Tuning the lattice parameter c of Ga2InAs2P (Imm2) through the share of As replaced by Sb

At which share of As replaced by Sb does the lattice parameter c of Ga2InAs2P (Imm2) come to 4.12 Å, within 0.01 Å? This is answered with calculations using r2SCAN in VASP 6.6.1. At settings other than 0, 25, 50, 75 and 100 %, no runs could be done.

At 0 %, the first calculation gives 4.06 Å. With the first run at the limit of the range and its value too low, only the settings on the far side were left to try. 50 % came next and gave 4.17 Å. From a straight line through the last two runs, the target should be reached near 27 %. The run at 25 %, the nearest available setting, gives 4.12 Å. This meets the target within the tolerance, which ended the search.